## Screening crystals that contain zinc by band gap

The search asks which of 11 crystals that contain zinc has a band gap of 3.035 eV, within 0.070 eV. The band gap is calculated with DD-r2SCANH in VASP 6.6.1, one candidate at a time. The geometries come from an earlier relaxation with r2SCAN and were kept as they were for the present calculations. Before any calculation of the target property, the mean atomic mass of every candidate was already available, as listed below.

```
candidate             mean atomic mass (u)
ZnCd3S4 (P-43m)                      66.36
ZnSnO3 (R3c)                         46.42
ZnSe (wurtzite)                      72.18
ZnBeS2 (I-42d)                       34.63
ZnO (wurtzite)                       40.69
Mg5ZnO6 (P4/mmm)                     23.57
LiZnN (half-Heusler)                 28.78
ZnCN2 (R-3m)                         26.35
CdZnS2 (P-4m2)                       60.48
Zn2CdC3N6 (C2/m)                     30.27
MgZn2SeS2 (I-4m2)                    49.69
```

Earlier results for crystals that contain zinc show that those with a higher mean atomic mass mostly have a smaller band gap, and this guided the choice of candidates.

A first calculation, for Zn2CdC3N6, returns 4.370 eV. Since the value lies above the target, the search moves to a higher mean atomic mass and takes MgZn2SeS2 (49.69 u), which yields 3.695 eV. According to a linear estimate based on the last two results, a mean atomic mass of about 68.68 u should meet the target. Of the remaining candidates, ZnCd3S4 lies closest at 66.36 u, and the calculation returns 2.825 eV. A linear estimate from the last two results suggests a mean atomic mass of about 62.34 u. Among the crystals not yet calculated, CdZnS2 is the closest, at 60.48 u, and its result is 3.055 eV. This crystal is therefore the one the search was looking for, found after four runs.